**GeO2 (P3_221): the biaxial strain in the (0001) plane for a given volume per atom**

Wanted is the biaxial strain in the (0001) plane at which the volume per atom of GeO2 (P3_221) comes to 14.2 Å³, give or take 0.1 Å³. The answer comes from calculations with PBEsol in VASP. The available settings are limited to 0, +1, +2 and +3 %.

At +1 %, the first calculation gives 13.8 Å³. So far the value is too low. It is known that stretching a crystal usually gives it more volume. This points to +3 % as the next setting. The result is 14.3 Å³. This is within the tolerance. The search ends.